This search goes through 14 point defects in crystals that contain bismuth until one reaches a defect formation energy of 2.13 eV within 0.08 eV. Calculations use PBE+D3(BJ) in VASP, one candidate at a time. Known values of maximum shift of a host atom from earlier calculations are collected here for all candidates.

```
candidate    crystal structure                                                                     defect  max. shift of a host atom (Å)
MnBi2Te2Se2               R-3m                                        Mn-on-Te antisite, cell of 28 atoms                            0.4
Bi5SbTe9                    Cm                          Bi-on-Te antisite (site 3 of 6), cell of 30 atoms                            0.1
BiSbS3                      Cm                                 S vacancy (next to 2 Sb), cell of 29 atoms                            0.1
SnBi2Sb2Te7              P-3m1                                        Sn-on-Bi antisite, cell of 36 atoms                            0.1
BiSb3Te4Se2                R3m                          Sb-on-Te antisite (site 2 of 4), cell of 30 atoms                            0.1
Bi5SbTe6                  P3m1                                 Te vacancy (site 2 of 6), cell of 35 atoms                            0.2
Bi2Sb2Te3S3                R3m                          Te-on-Sb antisite (site 1 of 2), cell of 30 atoms                            0.2
Bi4SeS                   P-3m1                        Bi vacancy (next to 3 Bi and 3 S), cell of 35 atoms                            0.4
Bi3SbTe6                   R3m                          Bi-on-Te antisite (site 4 of 6), cell of 30 atoms                            0.1
MnBi2Te4                  R-3m                                Te vacancy (next to 3 Bi), cell of 27 atoms                            0.2
BiSbTe3                 Pmc2_1                          Te-on-Bi antisite (site 1 of 2), cell of 40 atoms                            0.1
BiTeCl                  P6_3mc  Li interstitial, −1% biaxial strain in the (0001) plane, cell of 25 atoms                            0.2
CuBiSCl2                  Cmcm                                          Bi interstitial, cell of 31 atoms                            1.6
Bi2Te2Se                   R3m                                        Te-on-Se antisite, cell of 35 atoms                            0.1
```

Earlier results for point defects in crystals that contain bismuth show that those with a larger maximum shift of a host atom mostly have a higher defect formation energy. This guides the choice of the next candidate. The first candidate is the S vacancy in BiSbS3, with a defect formation energy of 1.58 eV. The value falls short. The Mn-on-Te antisite in MnBi2Te2Se2, with a larger maximum shift of a host atom of 0.4 Å, is tried next and gives 2.11 eV. This crystal meets the target of 2.13 eV within tolerance, so the search stops.